### Tuning the volume per atom of CuIr2S4 (spinel) by biaxial strain in the (001) plane

At which biaxial strain in the (001) plane does the volume per atom of CuIr2S4 (spinel) reach 16.1 Å³, within 0.1 Å³? Calculations with PET-OMAD-S in UPET answer this. Calculations can be done at -4.5, -3, -1.5 and 0 % and at no other setting.

The search begins at 0 %, with a result of 16.7 Å³. It is known that stretching a crystal usually gives it more volume. With the current value too high, the search continues at -1.5 %, which yields 16.5 Å³. A linear estimate from the last two runs puts the target at about -4.5 %. The nearest available setting, -4.5 %, gives 15.9 Å³. The last two runs, joined by a straight line, point to about -3.5 %. At -3 %, the nearest setting available, the result is 16.2 Å³. The result lies close enough to 16.1 Å³, so the search stops after four runs.